Here we search 10 crystals that contain magnesium for a band gap of 3.5 eV, allowing 0.1 eV either way. Every calculation is an HSE06 run in VASP, made for one candidate before moving on. Before these calculations were made, each structure was relaxed using r2SCAN. The known mean atomic masses of the candidates are these.

```
candidate	mean atomic mass (u)
MgZn3S4 (P3m1)	43.59
MgSb2O6 (P-42_1m)	40.42
Mg2ZnCdS4 (C2/m)	44.33
Mg2GaCuSe4 (I-42m)	62.22
MgZn3Te4 (P3m1)	91.36
Mg2SeS (I-42d)	39.91
MgZn3Se4 (P3m1)	67.04
KMgBiH6 (P3m1)	30.94
MgZn2Te3 (P-3m1)	89.64
MgSc2S4 (spinel)	34.64
```

Earlier results for crystals that contain magnesium show that those with a higher mean atomic mass mostly have a smaller band gap. We use this to guide the choice.

The search opens with MgZn3Se4, which gives 2.6 eV. The result is below the target. The next candidate should have a lower mean atomic mass, and Mg2ZnCdS4, at 44.33 u, gives 2.3 eV. With Mg2ZnCdS4 the value has moved the wrong way, which shows that the mean atomic mass is not the only factor. We carry on with the search. Since the value is too low, we choose KMgBiH6, with a lower mean atomic mass of 30.94 u, and obtain 3.4 eV. This is the crystal we were looking for, so the search ends here.